Finding the biaxial strain in the (100) plane that gives Zr3Ti2N5 (C2/m) the wanted volume per atom

Goal: find the biaxial strain in the (100) plane that brings the volume per atom of Zr3Ti2N5 (C2/m) to 10.51 Å³ within 0.03 Å³, using PBE calculations in Quantum ESPRESSO. Only the following settings can be run: -4.5, -3, -1.5 and 0 %.

At 0 % the result is 11.20 Å³.

Status: the value is too high. From physics, stretching a crystal usually gives it more volume. I therefore ran -3 % next, which returned 10.74 Å³.

A linear estimate from the last two points puts the target near -4.5 %. I ran the closest setting, -4.5 %, and got 10.51 Å³.

That meets the target within tolerance. I ended the search after three runs.